To find which of 10 crystals that contain lead reaches an elastic constant C12 of 123 GPa (within 3 GPa), I calculated candidates one after the other using MACE-MPA-0 in MACE.

For each candidate, the formation energy is known from previous calculations:

| candidate | structure | formation energy (eV/atom) |
|---|---|---|
| ZrSnPb2O6 | P4/mmm | −2.0233 |
| BaCa2PbSe | P4/mmm | −0.8977 |
| Si6SnPb | R3m | 0.2119 |
| SrTi2PbO6 | I4mm | −2.8841 |
| ZnPb2Se3 | I4/mmm | −0.4633 |
| Zr3Sn2Pb5O15 | R3m | −2.1721 |
| MgSnPbSe3 | P3m1 | −0.7122 |
| Ge2Sn2Pb3C3 | P3m1 | 0.8192 |
| SnPb2Se3 | P-3m1 | −0.5280 |
| HfNbPb2O6 | Fm-3m | −2.3805 |

To choose, I relied on what earlier results show for crystals that contain lead: where the formation energy is higher, the elastic constant C12 is mostly lower.

The first candidate was Si6SnPb, and its elastic constant C12 came out as 54 GPa.

Too low, so I picked ZrSnPb2O6, whose formation energy of −2.0233 eV/atom is lower. Its result was 122 GPa.

That puts it within the tolerance, so I stopped the search with this crystal.